## Finding the strain along [0001] under uniaxial stress that gives La2SeO2 (P-3m1) the minimum direct gap I want

Which strain along [0001] under uniaxial stress brings the minimum direct gap of La2SeO2 (P-3m1) to 2.477 eV, within 0.010 eV, can be answered with LDA calculations in CP2K, and that is what was done here. These calculations start from structures that had already been relaxed with PBEsol. The calculations can only be done at 0, +0.75, +1.5 and +2.25 %, not at values in between.

The search begins at 0 %, which gives 2.609 eV.

The first run used the setting at the very end of the range, and its result was too high, so the search continued with the settings on the only side left, beginning with +1.5 %. It gave 2.480 eV. The result is within the tolerance, which ends the search after two runs.